At which biaxial strain in the (111) plane does the volume per atom of BaSnO3 (cubic perovskite) reach 14.23 Å³, within 0.04 Å³? Calculations with PBEsol in CP2K answer this. Runs can only be done at -3, -2, -1 and 0 %. Nothing in between is available.

We start at 0 % and obtain 14.52 Å³. The value so far is too high. Since stretching a crystal usually gives it more volume, the next run moves to -1 %, which gives 14.32 Å³. The value moved toward the target without reaching it. Going further, to -2 %, gives 14.12 Å³. Between the neighbouring settings -2 % and -1 % the result passes 14.23 Å³, yet neither lands within the tolerance. -1 % is nearer, at 14.32 Å³. By straight-line interpolation, the target would be reached at about -1.4 %.